Which of 15 crystals that contain hafnium has an effective hole mass of 0.55 mₑ within 0.07 mₑ? Candidates are calculated one at a time with PBEsol in Quantum ESPRESSO. Known band gaps of the candidates, from earlier calculations, are as follows.

| candidate | band gap (eV) |
|---|---|
| HfSi2C3 (P6_3mc) | 0.90 |
| BaHf2PbO6 (Pm) | 3.68 |
| Zr3HfPb4O12 (I4mm) | 2.15 |
| Hf2Si3GeN8 (Cm) | 1.88 |
| HfCdAs2O8 (I-4m2) | 2.87 |
| HfSi4C5 (R3m) | 1.11 |
| Mg4Hf2SiGeN8 (P1) | 2.69 |
| BaSrHfSnO6 (P4/nmm) | 2.46 |
| ZrHfSn2O6 (R3m) | 2.63 |
| ZrHf2TiO8 (C2/m) | 2.54 |
| HfGeO4 (I4_1/amd) | 4.21 |
| Ba2HfTiO6 (Fm-3m) | 2.47 |
| Ba2Hf7S16 (R-3) | 1.50 |
| Zr2HfTiO8 (I-4) | 3.39 |
| HfTiPb2O6 (Fm-3m) | 2.42 |

Guide for crystals that contain hafnium: a larger band gap mostly means a larger effective hole mass, according to earlier results.

The search starts with BaHf2PbO6, which gives 0.67 mₑ. The last value is too high. Moving to a smaller band gap, the next candidate is Zr2HfTiO8, with 3.39 eV. It gives 1.59 mₑ. The rule of thumb fails for Zr2HfTiO8, whose result moved away from the target. The band gap is not the sole influence. Further candidates follow. Since the value exceeds the target, Zr3HfPb4O12 is chosen next for its smaller band gap of 2.15 eV. Result: 0.56 mₑ. This is the crystal sought, and the search ends.